At what strain along [110] under uniaxial stress does the transverse strain of Y2Hf2O7 (Fd-3m) come to 0.276 %, within a tolerance of 0.030 %? This is settled by calculations at the PBE level in VASP. Calculations are, however, available only at -1, -0.5, +0.5 and +1 %, so the answer must be drawn from these settings alone.

The first run, at +0.5 %, gives -0.134 %. It is known that a crystal that is stretched in one direction usually shrinks across it. As the result obtained so far is too low, the search moves accordingly to -0.5 %, where the value is 0.134 %.

Drawing a straight line through the two most recent results, one expects the target at roughly -1.03 %. At -1 %, the nearest available setting, the value is 0.268 %. This agrees with the target of 0.276 % to within the tolerance, and the search ends after three runs.